The question addressed was at what biaxial strain in the (0001) plane the mean nearest-neighbour distance of TiAlMoC (P-3m1) would be 2.2860 Å, with a tolerance of 0.0010 Å. It was answered by a series of PET-OMat-S calculations in UPET. Runs were possible only at the following settings: 0, +1, +2 and +3 %.

The search began at 0 %, where the result was 2.2790 Å. The current value was too low, and because stretching a crystal usually moves its atoms apart, the search turned to the side this implied. At +1 % the result was 2.2861 Å. This met the target of 2.2860 Å within the tolerance, and no further runs were made. From interpolation between the results, the value of 2.2860 Å itself would be obtained at roughly +0.99 %.